A screen of crystals that contain strontium for a chosen Debye temperature

The goal is a Debye temperature of 168.84 K, within 10.00 K, among 11 crystals that contain strontium. Each candidate is calculated in turn, using MACE-MPA-0 in MACE 0.3.16.

The table below lists the mean nearest-neighbour distance for each candidate, as known from earlier calculations.

<table>
<tr><th>candidate</th><th>mean nearest-neighbour distance (Å)</th></tr>
<tr><td>Sr2ZrHfO6 (P4mm)</td><td>2.1957</td></tr>
<tr><td>Cs5Sr2As3 (I4/mmm)</td><td>3.5583</td></tr>
<tr><td>BaSrCuO3 (Pmmm)</td><td>2.2013</td></tr>
<tr><td>BaSr2Hf3O9 (P4/mmm)</td><td>2.2438</td></tr>
<tr><td>BaSr2Ti2SnO9 (P3m1)</td><td>2.1427</td></tr>
<tr><td>SrLiSn (P6_3/mmc)</td><td>3.1315</td></tr>
<tr><td>SrIn2SbP (P6_3mc)</td><td>2.8644</td></tr>
<tr><td>Sr2TiPbO6 (P4/mmm)</td><td>2.1616</td></tr>
<tr><td>Sr6SnPbO2 (Fm-3m)</td><td>2.8023</td></tr>
<tr><td>SrO (rock salt)</td><td>2.5988</td></tr>
<tr><td>Sr3GeTe (P3m1)</td><td>3.2924</td></tr>
</table>

Among crystals that contain strontium, a larger mean nearest-neighbour distance has mostly gone with a lower Debye temperature in earlier results, and the search uses this as a guide. The first candidate is Sr2TiPbO6, with a Debye temperature of 467.52 K. With the result too high, we turn to Sr3GeTe, which has a larger mean nearest-neighbour distance (3.2924 Å). Result: 166.48 K. The search is therefore over: this crystal meets 168.84 K.